# Finding the pressure that gives Ti3SbO2 (P-3m1) a target volume per atom

The question here is which pressure brings the volume per atom of Ti3SbO2 (P-3m1) to 12.66 Å³ within 0.04 Å³, and we address it with HSE06 in the unnamed plane-wave code. Runs were possible at 0, 3, 6, 9 and 12 GPa and at no other settings, which limits the question to these points.

The first run, at 6 GPa, gives 12.24 Å³. The value so far was too low. Because pressure lowers the volume per atom, the next run used 0 GPa, which gave 12.64 Å³. This meets the target of 12.66 Å³ within the tolerance, and the search stops.